**Search over thickness of a film with (100) faces for a target surface energy in VO2 (rutile)**

Sought here is the thickness of a film with (100) faces that gives VO2 (rutile) a surface energy of 0.679 J/m² within 0.007 J/m². The values come from PBE in SIESTA 5.4.2. Runs are possible only at 4.6, 6.9, 9.2 and 11.5 Å.

A first calculation at 9.2 Å returns 0.551 J/m². That is too low, and one run does not show which way to go, so a second run follows at 11.5 Å. It gives 0.547 J/m². That step went the wrong way, so 6.9 Å, on the other side, is next. It gives 0.629 J/m². Right direction, but short of the target. Going on to 4.6 Å gives 0.681 J/m². This falls within the tolerance, so the search for 0.679 J/m² ends with four runs.